**Searching crystals of three elements for a target shear modulus**

We are looking for a crystal among 10 crystals of three elements whose shear modulus is 50 GPa, give or take 3 GPa. Each candidate is calculated separately with r2SCAN+rVV10 in the unnamed plane-wave code.

Here are the volumes per atom of the candidates, all from earlier calculations.

```
candidate,volume per atom (Å³)
Be3CdO4 (I-42m),8.67
CdCoSe2 (P-4m2),23.49
TaCu3S4 (P-43m),20.20
MgCoO3 (R-3),9.23
WPbO4 (I4_1/a),14.78
Zn2TeSe (P3m1),25.26
WMoTe4 (P-6m2),25.69
CrCu2S4 (P-42m),19.84
AlInS3 (R3c),19.35
SnPbO3 (Cmcm),13.86
```

Among crystals of three elements, a larger volume per atom mostly goes with a lower shear modulus, according to earlier results. That helps us decide which candidate to try.

For CrCu2S4, the first crystal we try, the result is 18 GPa. Too low. We pick WPbO4, whose volume per atom is smaller at 14.78 Å³, and obtain 28 GPa. To bring the result up, we choose MgCoO3, whose volume per atom of 9.23 Å³ is smaller. Its result is 96 GPa. Fitting a straight line to the last two results gives a volume per atom of about 12.98 Å³. The best match left is SnPbO3 (13.86 Å³), which comes out at 52 GPa. This is the crystal we were looking for, so the search stops here.